Using VASP with PBEsol, candidates among 11 crystals that contain tellurium are calculated one by one until one has a formation energy of -0.21 eV/atom, within 0.02 eV/atom.

Known mean atomic masses of the candidates:

<table>
<tr><th>candidate</th><th>mean atomic mass (u)</th></tr>
<tr><td>Zn3Cd2HgTe3Se3 (P31m)</td><td>103.4</td></tr>
<tr><td>MgCdTe2 (Pmc2_1)</td><td>98.0</td></tr>
<tr><td>ZrSnTeSeS2 (Pc)</td><td>80.1</td></tr>
<tr><td>GaIn3Te2Se2 (C2)</td><td>103.4</td></tr>
<tr><td>Hg4TeSe3 (P-43m)</td><td>145.9</td></tr>
<tr><td>Hg2SnTeSe2 (Imm2)</td><td>134.2</td></tr>
<tr><td>Sc2GeTe4 (Cccm)</td><td>96.1</td></tr>
<tr><td>AlGaIn2Te6 (P1)</td><td>109.2</td></tr>
<tr><td>Cd5TeSeS3 (R3m)</td><td>86.5</td></tr>
<tr><td>MgCu2SnTe4 (I-4)</td><td>97.6</td></tr>
<tr><td>GaSnTe2 (P4/mmm)</td><td>110.9</td></tr>
</table>

For crystals that contain tellurium, earlier results link a higher mean atomic mass with a higher formation energy in most cases. Candidates are picked with this in mind.

Beginning with MgCu2SnTe4 gives -0.26 eV/atom. To bring the value up, Zn3Cd2HgTe3Se3 is chosen (mean atomic mass 103.4 u, higher). Result: -0.38 eV/atom. For Zn3Cd2HgTe3Se3 the value went the wrong way. The mean atomic mass alone does not decide the outcome. To bring the value up, GaSnTe2 is chosen (mean atomic mass 110.9 u, higher). Result: -0.21 eV/atom. It meets the target of -0.21 eV/atom. This is the crystal sought.